Calculations with r2SCAN, run in the unnamed code, are used here to find which of 11 crystals that contain arsenic has a volume per atom of 21.0 Å³, within a tolerance of 0.5 Å³, testing one candidate at a time. The mean atomic mass needs no new calculation, since it is known for every candidate. Here it is.

| candidate | mean atomic mass (u) |
|---|---|
| GaAlAs2 (R3m) | 62 |
| BAs (rock salt) | 43 |
| Y2AsN (R-3m) | 67 |
| AsTe2 (rutile) | 110 |
| Ga4AsP3 (P-43m) | 56 |
| CdGeAs2 (I-42d) | 84 |
| Ga4As3N (I-42m) | 65 |
| Ga2SbAs (I-42d) | 84 |
| Al4AsN3 (P-43m) | 28 |
| Zn4CdAs3 (P4/mmm) | 75 |
| BAs3 (Pm-3n) | 59 |

Among crystals that contain arsenic, a higher mean atomic mass has mostly gone together with a larger volume per atom in earlier results, and the search makes use of this.

Starting with Ga4As3N, we find a volume per atom of 19.3 Å³. Too low, so we move to a higher mean atomic mass. The choice is Zn4CdAs3, whose mean atomic mass is 75 u, and its result is 20.6 Å³. The target of 21.0 Å³ has now been reached closely enough, and this crystal ends the search after two runs.